Calculations with AM05 in VASP are made, one candidate after another, to find which of 11 crystals that contain copper reaches a density of 4.423 g/cm³ within 0.200 g/cm³.

As a guide, the table below gives the mean atomic mass, which is known for every candidate:

| candidate | structure | mean atomic mass (u) |
|---|---|---|
| CuAg | CsCl type | 85.71 |
| MgCuSb | half-Heusler | 69.87 |
| TlCuO2 | P6_3/mmc | 74.98 |
| Cu2HgSnS4 | I-42m | 71.83 |
| Sr2NiCuSb2 | P-6m2 | 90.17 |
| CdCu2GeSe4 | I-42m | 78.50 |
| GaCuS2 | I-42d | 49.35 |
| CuPd3 | Pmmm | 95.70 |
| Mg3Cu3As4 | P-43m | 56.32 |
| BeCu3O4 | P-43m | 32.96 |
| CeCu2Ge2 | I4/mmm | 82.49 |

Within crystals that contain copper, earlier calculations show that a higher density mostly accompanies a higher mean atomic mass. Candidates are chosen with this in mind.

For CdCu2GeSe4, the first candidate, the calculation yields 5.686 g/cm³.

This is too high, so a crystal with a lower mean atomic mass is taken next: MgCuSb, whose mean atomic mass is 69.87 u. It gives 5.932 g/cm³.

This runs counter to the guiding tendency: MgCuSb is further from the target than before. The mean atomic mass accounts for the result only in part, and the search continues. Being too high, this result points to a crystal with a lower mean atomic mass. The choice falls on GaCuS2 (49.35 u), which yields 4.459 g/cm³.

Its value lies within the tolerance, and this crystal is accordingly the one that was sought. The search required three runs.